The question is at which biaxial strain in the (001) plane the volume per atom of Fe4Co3Rh (P4/mmm) reaches 11.318 Å³, within 0.010 Å³. We answer it with PBEsol calculations in VASP. For this question, the choice is limited to -3.6, -2.4, -1.2 and 0 %, since those are the only settings at which runs are possible.

We start at 0 %. This gives 11.510 Å³. The current value is too high, and stretching a crystal usually gives it more volume. This points to -2.4 % as the next setting. The run gives 11.345 Å³. The direction was right, but the step was too short. The next run, further on at -3.6 %, gives 11.312 Å³. This is acceptably close to the target of 11.318 Å³, so the search is complete. An interpolation between the runs places an exact 11.318 Å³ at about -3.38 %.